This memo describes a search for the share of Cd replaced by Zn at which CdSe2 (Pa-3) has a volume per atom of 22.20 Å³, with a tolerance of 0.20 Å³. The calculations use PBEsol in VASP 6.6.1. Calculations are available only at the following settings: 0, 25, 50, 75 and 100 %.

A first calculation at 25 % yields 23.03 Å³. The result lies above the target. To establish the direction, a second run is carried out at 75 %, which yields 21.16 Å³.

A straight line through the last two runs reaches the target at about 47 %. The nearest available setting is 50 %, which gives 22.07 Å³. The result is close enough to the target, and the search stops after three runs.